Target in-plane stress for MgScS2I (I-4m2): a search over biaxial strain in the (001) plane

Using PET-MAD-S 1.6 in UPET 0.3.1, I look for the biaxial strain in the (001) plane at which MgScS2I (I-4m2) reaches an in-plane stress of -0.926 GPa, within 0.080 GPa. The settings I can compute are limited to -1.5, -0.75, +0.75 and +1.5 %.

The first run, at -0.75 %, gives -0.452 GPa.

My current result is too high, and more stretching needs more tensile stress. I therefore chose -1.5 % and obtained -0.931 GPa.

This meets the target within the tolerance, which ends the search after two runs.

Exactly -0.926 GPa would lie at roughly -1.492 %, interpolating between runs.